**In search of the right biaxial strain in the (001) plane: the mean nearest-neighbour distance of NbO (Pm-3m)**

Using r2SCAN in the unnamed plane-wave code, I looked for the biaxial strain in the (001) plane at which the mean nearest-neighbour distance of NbO (Pm-3m) equals 2.067 Å to within 0.002 Å. I could only run the calculations at -2, -1, 0, +1 and +2 %, so the answer has to come from those settings.

At 0 %, the result is 2.109 Å. So far the value was too high. It is well established that stretching a crystal usually moves its atoms apart, so the next setting to try was −1 %, and it gave 2.088 Å. A straight line through the last two runs reaches the target at about −2.0 %. The nearest setting available is −2 %, and it gives 2.067 Å. That result lies within the tolerance, so three runs were all it took.